Which pressure brings the volume per atom of Cu3AsSe3S (R3m) to 20.31 Å³, within 0.06 Å³, can be answered with HSE12s calculations in the unnamed plane-wave code, and that is what was done here. Runs are only possible at 0, 1, 2 and 4 GPa, so the answer has to come from one of those settings.

The search begins at 0 GPa, which gives 20.89 Å³. Because pressure lowers the volume per atom, a result that is too high points toward 2 GPa. Running that setting gives 20.29 Å³. The result is within the tolerance, which ends the search after two runs. Interpolated from the runs, exactly 20.31 Å³ corresponds to around 1.93 GPa.